# Matching a set transverse speed of sound among crystals of space group I-4m2 that contain arsenic

Target: a transverse speed of sound of 2.758 km/s, within 0.050 km/s, among 11 crystals of space group I-4m2 that contain arsenic. Candidates are run one by one with PBEsol in VASP.

Candidates and their volume per atom, known from earlier calculations:

```
candidate,volume per atom (Å³)
In2BSb2As,26.43
AlGa4As4P,22.21
Ga3In2As4P,24.29
Al2GaSbAs2,24.91
Al4GaAs3N2,17.16
AlGa2As2N,18.41
In3As2P,27.28
Ga2InB2As5,19.68
Ga3As2P,21.80
Al3As2P,22.07
Y2VAsO8,13.13
```

Earlier results for crystals of space group I-4m2 that contain arsenic show that those with a larger volume per atom mostly have a lower transverse speed of sound. This guides the choice here.

1. For Ga3As2P, the first candidate, the result is 3.059 km/s.
2. Too high. Next comes Ga3In2As4P, with a larger volume per atom of 24.29 Å³, giving 2.626 km/s.
3. On a straight line through the last two points, the target lies near a volume per atom of 23.53 Å³. AlGa4As4P (22.21 Å³) is nearest and yields 3.042 km/s.

No match found. The expected volume per atom runs from 22.21 Å³ to 24.29 Å³, based on the results so far and the search rule. No untried candidate lies in this interval. The nearest result was that of Ga3In2As4P, at 2.626 km/s.